Among 17 crystals that contain oxygen, one with a mean nearest-neighbour distance of 2.008 Å, within 0.020 Å, is sought. Candidates are calculated one at a time with PBEsol in VASP 6.6.1. Each candidate's mean atomic mass is known beforehand and listed below.

```
candidate    structure  mean atomic mass (u)
CaAl2SnO6          R-3                    31
CaTiFe2O6           R3                    30
GeSnO4          Pmn2_1                    43
Mg2Zn3Cd3O8       P3m1                    44
Ba2SrZr3O9        Cmm2                    52
ZrTi2Pb3O9        Pmm2                    64
SrNiCO2         P4/mmm                    38
BaCdW2O8           I-4                    62
HfSiO4          P6_3mc                    45
SiGe2SnO8          P-1                    35
MgCd3Sn2O8          Pm                    52
Li4SnO4            P-1                    23
In2O3            P-4m2                    56
SiO2            P6_422                    20
Lu2Zr2O7         Fd-3m                    59
Ba3Ti2TaO9      P4/mmm                    56
Na2LaNdO4        I-4m2                    49
```

Among crystals that contain oxygen, those with a higher mean atomic mass have mostly had a larger mean nearest-neighbour distance in earlier results, and the choice of candidates follows this. The first candidate is Ba2SrZr3O9, with a mean nearest-neighbour distance of 2.243 Å. The result is too high, so SiGe2SnO8 follows, with a lower mean atomic mass of 35 u. It yields 1.845 Å. A straight line through the last two points calls for a mean atomic mass of about 42 u. GeSnO4, whose mean atomic mass is 43 u, comes nearest and gives 1.941 Å. The last two results, joined by a straight line, reach the target at a mean atomic mass of about 49 u. Of the remaining crystals, Na2LaNdO4 with 49 u is closest. It gives 2.379 Å. A linear estimate from the last two results places the target near a mean atomic mass of 44 u. The closest remaining candidate is Mg2Zn3Cd3O8, at 44 u, giving 2.004 Å. With the result inside the tolerance of the target, this crystal is the one sought. The search took five runs.